The search covers 10 sheets that contain antimony. The goal is an ionisation energy of 4.89 eV, within 0.05 eV. Each candidate is calculated in turn with PBEsol+D3 in GPAW. All calculations start from structures relaxed with PBE+D3(BJ).

Earlier calculations give the band gap for each candidate. They are listed below.

<table>
<tr><th>candidate</th><th>form</th><th>band gap (eV)</th></tr>
<tr><td>BiSbS3</td><td>single layer</td><td>1.1</td></tr>
<tr><td>Sb2Se3</td><td>4 layers</td><td>0.7</td></tr>
<tr><td>Bi3SbTe6</td><td>single layer</td><td>0.9</td></tr>
<tr><td>BiSbTe2Se</td><td>turned 180°, Te over Sb</td><td>0.5</td></tr>
<tr><td>Sb2S3</td><td>2 layers</td><td>0.9</td></tr>
<tr><td>Bi2Sb4Te9</td><td>2 layers</td><td>0.5</td></tr>
<tr><td>BiSbI6</td><td>3 layers</td><td>2.1</td></tr>
<tr><td>Sb2Te3</td><td>3 layers</td><td>0.3</td></tr>
<tr><td>Sb2Te2Se</td><td>3 layers</td><td>0.3</td></tr>
<tr><td>BiSbTeSe2</td><td>turned 180°, Se over Te</td><td>0.6</td></tr>
</table>

In sheets that contain antimony, band gap and ionisation energy mostly rise together, according to earlier results. So a larger band gap points to a higher ionisation energy. This guides the choice.

1. Bi3SbTe6 goes first and gives 5.08 eV.
2. The result is above the target, so a crystal with a smaller band gap comes next. This is Sb2Se3, with 0.7 eV. Its result is 4.87 eV.

This is the crystal that was sought. The search ends.